# Finding the biaxial strain in the (0001) plane that gives Ti2AlN (P6_3/mmc) a chosen density

We want to find the biaxial strain in the (0001) plane at which Ti2AlN (P6_3/mmc) has a density of 4.42 g/cm³, with a tolerance of 0.01 g/cm³. To do this, we run r2SCAN calculations in the unnamed plane-wave code at several settings. Keep in mind that the search is limited to the settings -2.4, -1.2, 0, +1.2 and +2.4 %, because runs can only be carried out at these.

To start, we try 0 %, which gives 4.34 g/cm³.

The result so far is too low. Since stretching a crystal usually lowers its density, the next setting should lie on the side that corrects this, so we ran -2.4 %, which gave 4.50 g/cm³.

Drawing a straight line through the last two results, we expect the target near -1.2 %. We take the closest setting we can, -1.2 %, and get 4.42 g/cm³.

That is close enough to the target of 4.42 g/cm³, and no further runs were needed. In total the search took three runs.